PW91 calculations in SIESTA are run one candidate at a time to find which of 9 films that contain gallium has an ionisation energy of 5.152 eV, within 0.070 eV. All calculations start from structures relaxed with PBE.

Each candidate's band gap, known from earlier calculations, is given in the following table.

```
candidate          crystal structure                     film  band gap (eV)
AlGa5N6(10-10)                  P31m                   14.4 Å           2.00
Sc3Al2GaN6(11-20)                  –   9 Å, Ga at the surface           0.97
Ga2InN3(100)                  Cmc2_1                   10.0 Å           1.22
GaSb(110)                zinc blende                   13.2 Å           0.47
Ga2O3(100)                      C2/m                    6.1 Å           1.95
GaCuS2(100)                   Pmn2_1                    5.7 Å           1.07
AlGaInAs3(010)                     –  10 Å, As at the surface           0.88
GaInP2(11-20)                    R3m                    4.1 Å           1.95
GaTlTeSe(100)                 P4/mbm                    8.5 Å           0.81
```

The choice is guided by earlier results for films that contain gallium: those with a larger band gap mostly have a higher ionisation energy. Starting with Sc3Al2GaN6(11-20), the ionisation energy comes out as 3.750 eV. Since the result is too low, Ga2O3(100) is chosen for its larger band gap (1.95 eV). It gives 7.094 eV. Drawing a straight line through the last two results points to a band gap of about 1.38 eV. Ga2InN3(100), with 1.22 eV, is nearest among those left and gives 6.045 eV. GaCuS2(100) follows, as its band gap of 1.07 eV is smaller and the last result was too high. The result is 5.432 eV. Across four runs, the search did not find the wanted crystal. Going by the results and the guiding rule, its band gap ought to be between 0.97 eV and 1.07 eV. None of the untried candidates is in that range. The closest result came from GaCuS2(100), at 5.432 eV.